A wanted minimum direct gap for LaBiS2O (single layer) by adjusting the biaxial strain in its plane

The aim is the biaxial strain in its plane at which LaBiS2O (single layer) has a minimum direct gap of 1.003 eV, to within 0.004 eV. Calculations use PBE in VASP. The choice is limited to 0, +1, +2 and +3 %, since calculations are possible at these settings and at no others.

A first run at 0 % yields 0.924 eV. The opening run, at the extreme setting, gave a value below the target. That leaves settings on a single side, and +2 % came next, with a result of 0.969 eV. A straight line through the last two runs reaches the target at about +3.5 %. The nearest available setting, +3 %, gives 1.005 eV. That result is within the tolerance, and the search stops after three runs.